### Finding a wanted minimum direct gap among sheets that contain germanium

The aim is to find which of 13 sheets that contain germanium has a minimum direct gap of 2.91 eV, within 0.09 eV. The minimum direct gap is calculated with r2SCAN+D3(BJ) in GPAW, one candidate at a time.

From earlier calculations, the mean nearest-neighbour distance is known for every candidate. The values are shown below.

```
candidate                     form  mean nearest-neighbour distance (Å)
GeSnSe2S2                 2 layers                               2.5112
Si3GeC2O4             single layer                               1.7238
GeI2                  single layer                               3.0058
GeSeS      turned 180°, Se over Se                               2.4639
GeSnSe3S                  2 layers                               2.5390
CdGeBr6                   2 layers                               2.5313
GeSe2         parallel, Se over Se                               2.5493
GeAsSe                    3 layers                               2.3906
GeAs                  single layer                               2.4398
HgGeTe2               single layer                               2.7134
GeSn3Se8              single layer                               2.6435
Ge2CO2                single layer                               1.8333
GeS2                      3 layers                               2.2363
```

Earlier results for sheets that contain germanium indicate that the mean nearest-neighbour distance and the minimum direct gap mostly move in opposite directions. Candidates with a larger mean nearest-neighbour distance are therefore expected to have a smaller minimum direct gap.

The first calculation is made for GeAsSe and yields 2.13 eV.

Because the last result is too low, the search moves to a crystal with a smaller mean nearest-neighbour distance, namely GeS2 (2.2363 Å). The result is 1.93 eV.

With GeS2, the result moves away from the target rather than toward it. The mean nearest-neighbour distance is evidently not all that counts, and further candidates are needed. Since the result is below the target, a crystal with a smaller mean nearest-neighbour distance is chosen next. This is Ge2CO2, whose mean nearest-neighbour distance is 1.8333 Å, and its result is 2.26 eV.

This is too low, so the next candidate should have a smaller mean nearest-neighbour distance: Si3GeC2O4, with 1.7238 Å. It gives 2.90 eV.

That result is within the tolerance, so this is the crystal that was sought.